### The energy above the bulk of sheets that contain indium: finding a suitable crystal

The problem is to find which of 10 sheets that contain indium has an energy above the bulk of 0.35 J/m², within 0.02 J/m². The energy above the bulk is calculated with PBE+D3(BJ) in GPAW, for one candidate at a time. The mean nearest-neighbour distance of each candidate is known from earlier calculations and is listed in the following table.

```
candidate            form  mean nearest-neighbour distance (Å)
In4Te2SeS    single layer                                 2.70
GaIn2Te4         2 layers                                 2.78
Ga3In3Se4S2  single layer                                 2.49
In2SeS           4 layers                                 2.59
InTe             2 layers                                 2.82
Ga4In2Se3S3      2 layers                                 2.43
GaInTeSe         4 layers                                 2.63
InP              4 layers                                 2.68
In2BiSb          4 layers                                 3.03
InBi2SbTe6       2 layers                                 3.02
```

Among sheets that contain indium, a larger mean nearest-neighbour distance has mostly gone together with a higher energy above the bulk in earlier results. We use this tendency to choose among the candidates. The first candidate is In2BiSb. Its energy above the bulk comes out as 0.90 J/m². Too high a value calls for a smaller mean nearest-neighbour distance. The next candidate is In2SeS, at 2.59 Å, and it yields 0.31 J/m². The last two results suggest, on a straight line, a mean nearest-neighbour distance of about 2.62 Å. We therefore calculate GaInTeSe, whose mean nearest-neighbour distance of 2.63 Å is the closest remaining, and obtain 0.34 J/m². This meets the requirement, and the search is complete after three runs.